# Adjusting the share of Sr replaced by Ba to set the density of SrCl2 (fluorite)

We determine, through calculations with PBEsol in VASP 6.6.1, the share of Sr replaced by Ba at which the density of SrCl2 (fluorite) equals 3.325 g/cm³ within 0.020 g/cm³. Because the runs could be performed only at 0, 25, 50, 75 and 100 %, the search for the wanted value is restricted to these settings.

Starting at 0 %, the calculation returns 3.182 g/cm³.

With the first run at a limit of the range and its value too low, the search could move in one direction only. It turned next to 50 %, and the result was 3.442 g/cm³.

The straight line through the two latest points crosses the target at about 28 %, and the nearest available setting, 25 %, yields 3.316 g/cm³.

The value is therefore acceptable, and the search concludes after three runs in total.